We search 14 crystals that contain oxygen for a mean nearest-neighbour distance of 2.0892 Å, within 0.0200 Å, calculating one candidate after another with SevenNet-l3i5 in SevenNet 0.13.0.

The mean atomic mass of each candidate is already known and listed here.

| candidate | structure | mean atomic mass (u) |
|---|---|---|
| Sr2HfPbO6 | I4/m | 66 |
| La2YAg3O6 | C2/m | 66 |
| HfZn4SnO8 | P2/m | 49 |
| LiTa2CuO6 | R3 | 53 |
| AgSbO3 | R-3c | 56 |
| Ti2N2O | Cmc2_1 | 28 |
| CaTeO4 | I4_1/a | 39 |
| ZrGeO4 | P2_1/m | 38 |
| NaO3 | I4/mcm | 18 |
| Na2TaNbO6 | P4/m | 42 |
| CaSi2O5 | C2/c | 22 |
| MoTeO6 | P2_1/m | 40 |
| Gd2O3 | P6/mmm | 72 |
| ZrHfTi2O8 | Pmmm | 41 |

Among crystals that contain oxygen, a higher mean atomic mass has mostly gone with a larger mean nearest-neighbour distance in earlier results. That guides which candidate we try.

The first candidate is Gd2O3, and its mean nearest-neighbour distance comes out as 2.3363 Å.

Too high, which points to a lower mean atomic mass. HfZn4SnO8, at 49 u, gives 1.9842 Å.

A straight line through the last two results puts the target at a mean atomic mass of about 56 u. The nearest remaining candidate is AgSbO3, at 56 u, and it gives 2.0905 Å.

That is close enough to 2.0892 Å. This crystal is the answer, and the search took three runs.